## Screening crystals of space group Fm-3m for a given effective hole mass

Question: which of 8 crystals of space group Fm-3m has an effective hole mass of 1.9 mₑ, within 0.1 mₑ? The effective hole mass is calculated with SCAN in GPAW 26.7.0, one candidate at a time. Earlier calculations give the band gap of each candidate:

```json
[
  {"candidate": "Na3Sb", "band gap (eV)": 1.020},
  {"candidate": "Cs2AgSbCl6", "band gap (eV)": 1.519},
  {"candidate": "Cs2NaBiBr6", "band gap (eV)": 3.283},
  {"candidate": "Cs2AgAsCl6", "band gap (eV)": 1.419},
  {"candidate": "Tl2SiF6", "band gap (eV)": 5.270},
  {"candidate": "Cs2LiBiBr6", "band gap (eV)": 3.132},
  {"candidate": "Cs2AgBiBr6", "band gap (eV)": 1.417},
  {"candidate": "Rb3Sb", "band gap (eV)": 0.997}
]
```

Among crystals of space group Fm-3m, those with a larger band gap mostly have a larger effective hole mass. The search uses this.

1. The search starts with Cs2LiBiBr6. The result is 1.5 mₑ.
2. Below the target. A larger band gap is needed, so Cs2NaBiBr6 comes next, with 3.283 eV. Its result is 1.9 mₑ.

This crystal meets the target. Done.